Calculations with PBEsol in VASP are carried out at several values of the share of Se replaced by S until the lattice parameter c of SnPbSe2 (P4/mmm) lies within 0.010 Å of 6.037 Å. Runs can be performed only at 0, 25, 50, 75 and 100 %.

The search begins at 25 %, which gives 5.993 Å. Since the result is too low and its trend with the setting is not yet known, a further run follows at 75 %, with 5.891 Å. A linear estimate from the last two results places the target near 3 %. The closest setting that can be used is 0 %, which yields 6.039 Å. The result meets the target within the tolerance, and the search stops here, after three runs.